Which strain along the line at right angles to a shortest lattice vector under uniaxial stress gives Sc2Te2Se (single layer) a mean nearest-neighbour distance of 2.7489 Å? The tolerance is 0.0010 Å. Runs with PBEsol in VASP 6.6.1 settle this. Each run must use one of the settings -2.4, -1.2, 0, +1.2 and +2.4 %.

The search starts at 0 %. The value there is 2.7657 Å. The value so far is too high. It is known that stretching a crystal usually moves its atoms apart. The next setting is chosen on the side this points to. That setting is -1.2 %. It gives 2.7567 Å.

A linear estimate from the last two runs puts the target near -2.2 %. The run is made at -2.4 %, the closest setting. The result is 2.7483 Å. The tolerance is met. The search is complete after three runs.